We want to find, among 10 crystals that contain tin, one whose band gap is 0.5 eV to within 0.1 eV. Each candidate is calculated in turn with r2SCAN+rVV10 in VASP. We begin from the mean nearest-neighbour distance of each candidate, known from earlier calculations and shown in the table below.

| candidate | mean nearest-neighbour distance (Å) |
|---|---|
| Cu3Sn (Pmmn) | 2.606 |
| MgSnSe2 (P4/nmm) | 2.710 |
| PtSn3S8 (C2/m) | 2.495 |
| SnSeS (C2/m) | 2.617 |
| SnPbF4 (C222_1) | 2.198 |
| Ge3Sn (P3m1) | 2.510 |
| SnO (Cmce) | 2.139 |
| Sn8TeO7 (Cm) | 2.167 |
| Ta3Sn (Pm-3n) | 2.723 |
| V4GeSn3 (Cm) | 2.559 |

In earlier results for crystals that contain tin, the mean nearest-neighbour distance and the band gap mostly move in opposite directions, those with a larger mean nearest-neighbour distance having a smaller band gap. We follow this trend in choosing.

Starting with SnPbF4, we obtain 3.4 eV.

The result is too high. Following the rule of thumb, we pick MgSnSe2, which has a larger mean nearest-neighbour distance of 2.710 Å, and obtain 0.5 eV.

It matches the target of 0.5 eV, and the search stops with this crystal.